Among 11 crystals of space group P-3m1, a crystal is sought with a density of 7.6 g/cm³, within a tolerance of 0.1 g/cm³. The density of each candidate is calculated in turn with r2SCAN+rVV10, using VASP. For each candidate, the mean atomic mass is already available and is listed below.

| candidate | mean atomic mass (u) |
|---|---|
| SiGeC | 37.6 |
| Ti3NO2 | 31.6 |
| W2MoO9 | 50.6 |
| LaAl2BiO6 | 49.8 |
| GeSeS | 61.2 |
| TiMo2Se4S2 | 68.9 |
| BeTe | 68.3 |
| AlNi | 42.8 |
| ReWTe4 | 146.7 |
| Ta2ZnS4 | 79.4 |
| In4GeTe6S | 110.8 |

Among crystals of space group P-3m1, a higher mean atomic mass has in earlier results mostly gone together with a higher density. The search draws on this tendency.

For W2MoO9, the first candidate, the calculation yields 6.1 g/cm³.

Being too low, this value points to a crystal with a higher mean atomic mass. Ta2ZnS4, with 79.4 u, is calculated next and gives 7.6 g/cm³.

The search thus concludes with Ta2ZnS4, whose value of 7.6 g/cm³ meets the target.